Out of 12 crystals that contain selenium, I looked for one with a Young's modulus of 18.86 GPa, within 3.00 GPa. Each candidate was calculated in turn using PET-OMAD-S in UPET.

For each of the candidates, the volume per atom is known from previous calculations. These values are given below.

```
candidate      structure  volume per atom (Å³)
GaHgSe2             R-3m                 21.24
K4TeSe            P4/mmm                 40.31
In6Se7            P2_1/m                 25.30
NiSe2               Pa-3                 16.51
MgZn2Se3            Immm                 18.98
ZnCd2HgSe2S2        P3m1                 25.08
Ga4Cu2P2SeS3          C2                 19.38
Mg3ZnTeSe3          Imma                 21.27
MgSnTeSe             R3m                 25.99
Li2In4Bi2Se3S         C2                 28.79
MgPbTeSe             R3m                 26.87
Zn2SeO             P-4m2                 16.39
```

Previous results indicate that, for crystals that contain selenium, those with a larger volume per atom tend to have a lower Young's modulus. I used this to select the candidates.

I began with Ga4Cu2P2SeS3, which gives 93.42 GPa. As this is too high, a crystal with a larger volume per atom was needed, and K4TeSe, at 40.31 Å³, gives 20.48 GPa. This lies close enough to the target of 18.86 GPa, so the search ended with this crystal after two runs.